Share of Te replaced by Se needed for a given lattice parameter a in AlAgSiTe4 (I-4)

Which share of Te replaced by Se gives AlAgSiTe4 (I-4) a lattice parameter a of 5.77 Å, within 0.02 Å? Runs with PBEsol in the unnamed plane-wave code settle it. The available settings are 0, 25, 75 and 100 %, and no others can be run.

First run: 0 %, result 6.02 Å. Starting at the extreme setting left a value that is too high. Every remaining setting lies on one side. The next run uses 25 % and gives 5.95 Å. A straight line through the last two runs reaches the target at about 89 %. The nearest available setting is 100 %, which gives 5.68 Å. The last two results, joined by a straight line, hit the target at about 75 %. A run at 75 %, the nearest setting, gives 5.78 Å. That result is close enough to 5.77 Å. The search stops after four runs.